Which pressure gives MgZnW2O8 (P2) a lattice parameter c of 4.899 Å, to a tolerance of 0.006 Å? Runs with PBE in Quantum ESPRESSO settle the question. The settings open to calculation are restricted to 0, 4, 8 and 12 GPa.

The initial run is made at 8 GPa and gives 4.910 Å. Given that pressure usually shortens the lattice parameters, a value that is too high points towards 12 GPa. The run at that setting gives 4.880 Å. No available setting meets the target. Settings 8 GPa and 12 GPa are adjacent and bracket 4.899 Å, yet both miss it by more than the tolerance. The nearer result, 4.910 Å, comes from 8 GPa, and a straight line between the two results crosses the target at roughly 9.5 GPa.